The strain along [1-100] under uniaxial stress at which AlB5N6 (P-62m) reaches a given minimum direct gap

At what strain along [1-100] under uniaxial stress does the minimum direct gap of AlB5N6 (P-62m) come to 3.72 eV, within 0.01 eV? This is answered by calculations with PBEsol+D3(BJ), carried out in GPAW 26.7.0. All crystal structures in this set come from an earlier relaxation with r2SCAN+D3(BJ). Calculations exist at -1.5, 0, +1.5 and +3 %. Settings in between were not run.

The first setting tried is 0 %, and the result is 3.78 eV. Too high so far. A second point is needed to find the direction, and the run at +1.5 % gives 3.73 eV. That lies close enough to the target of 3.72 eV, so no further runs are needed.